Ta3As5 (Pmmm): finding the pressure that gives the wanted lattice parameter c

For Ta3As5 (Pmmm), which pressure gives a lattice parameter c of 9.1749 Å? A result within 0.0100 Å counts. We find out with r2SCAN in VASP. Keep the available settings in mind. They are 0, 4, 8 and 12 GPa, and nothing in between.

We start at 0 GPa. The result is 9.3482 Å. With the value too high, we look to what we know: pressure usually shortens the lattice parameters. This points to 4 GPa, which gives 9.2551 Å. Draw a straight line through the last two results. It hits the target near 7.4 GPa. We run at 8 GPa, the closest setting we have, and get 9.1724 Å. Good, that is within the tolerance. No more runs are needed.

The following table sums up the runs. Rows follow the order in which they were made.

| pressure (GPa) | c (Å) |
|---|---|
| 0 | 9.3482 |
| 4 | 9.2551 |
| 8 | 9.1724 |